### Selection of a crystal with a given minimum direct gap from crystals with the wurtzite structure

It is to be determined which of 9 crystals with the wurtzite structure reaches a minimum direct gap of 1.76 eV, with a tolerance of 0.20 eV. The calculations are run one candidate at a time in GPAW 26.7.0, with MS2. For reference, formation energy is listed below for all candidates, taken from calculations made earlier.

| candidate | formation energy (eV/atom) |
|---|---|
| BN | −1.2775 |
| AlSb | −0.2309 |
| AlN | −1.4775 |
| BP | −0.5193 |
| CuBr | −0.1593 |
| GaP | −0.4015 |
| GaN | −0.4445 |
| SiGe | 0.0557 |
| GaSb | −0.1252 |

Among crystals with the wurtzite structure, a higher formation energy has mostly been found together with a smaller minimum direct gap in earlier results. The choice of the next candidate was guided by this. For BP, the first candidate, a minimum direct gap of 3.47 eV is calculated. The result is above the target. CuBr, whose formation energy is higher (−0.1593 eV/atom), is calculated next, and 0.70 eV is obtained. Fitting a straight line to the last two results gives a formation energy of about −0.2971 eV/atom. So AlSb is next, at −0.2309 eV/atom. Its result is 1.47 eV. Too low a value is found, so the search moves to a lower formation energy. For GaP, with −0.4015 eV/atom, 1.78 eV is obtained. This crystal is therefore the one that was sought, and the search ends after four runs.